## A wanted Debye temperature among crystals that contain hafnium

Target: a Debye temperature of 392 K, tolerance 9 K, among 9 crystals that contain hafnium. The calculations use LDA in GPAW and treat one candidate at a time.

Earlier calculations supply the mean nearest-neighbour distances listed here for all candidates.

```
candidate	mean nearest-neighbour distance (Å)
HfIr (P4/mmm)	2.7983
HfNi2 (cubic Laves)	2.5280
HfN (rock salt)	2.2336
HfSiC2 (P3m1)	1.9336
HfAlAu (half-Heusler)	2.6732
HfNbN2 (P4/mmm)	2.2005
HfSnO3 (cubic perovskite)	2.2048
ZrHfGe2 (P4/mmm)	2.6713
HfPdGe (half-Heusler)	2.6044
```

Among crystals that contain hafnium, earlier results show that a larger mean nearest-neighbour distance mostly goes with a lower Debye temperature. This guides the choice.

We start with HfSiC2. Its Debye temperature comes out as 419 K. The result exceeds the target. We move to a larger mean nearest-neighbour distance and pick HfNbN2 (2.2005 Å), which gives 567 K. For HfNbN2, the value moves the wrong way. The mean nearest-neighbour distance alone does not settle the outcome. Since the value is too high, we choose HfAlAu, whose mean nearest-neighbour distance is larger at 2.6732 Å. Its result is 297 K. By a straight line through the last two results, the target lies near a mean nearest-neighbour distance of 2.5069 Å. Closest among those left is HfNi2 with 2.5280 Å, and it gives 391 K. The value falls within the tolerance, which makes this the crystal the search looks for.